We searched among 12 crystals that contain calcium for one with a density of 3.03 g/cm³, within 0.10 g/cm³, calculating the density with PET-MAD-S 1.6 in UPET 0.3.1 for one candidate at a time. For all candidates, the mean atomic mass is available in advance and is summarized below.

```
candidate   structure  mean atomic mass (u)
Ca4SnBi          P4mm                 81.33
SrCaF4          Fd-3m                 33.95
CaPbF4           R-3m                 53.88
CaCO3            R-3c                 20.02
CaPb2P2         P-3m1                103.29
Ca2SeS           R-3m                 47.80
Ca2MgZnPd        Imm2                 55.25
CaGa4O7          C2/c                 35.91
Ca2Ga3Pb3       P-4m2                113.87
Ca3Ag3SbP2        P-6                 69.73
CaScSiH         P-6m2                 28.53
Ca4BiPO          I4mm                 59.47
```

Earlier results for crystals that contain calcium link a higher mean atomic mass to a higher density in most cases, and this tendency served as a guide in choosing among them.

1. The search started with CaScSiH, whose density comes out as 2.44 g/cm³.
2. The value falls short of the target, and we therefore selected CaGa4O7, whose mean atomic mass of 35.91 u is higher. Its calculation gives 4.40 g/cm³.
3. A straight line through the last two results puts the target at a mean atomic mass of about 30.75 u. Of those left, SrCaF4 comes nearest (33.95 u), and it gives 3.79 g/cm³.

Taken together with the rule that guided the search, the results so far place the desired crystal at a mean atomic mass between 28.53 u and 33.95 u. None of the candidates that remain untried falls within this interval, so the search ends here without a match. The closest value obtained was that of CaScSiH, at 2.44 g/cm³.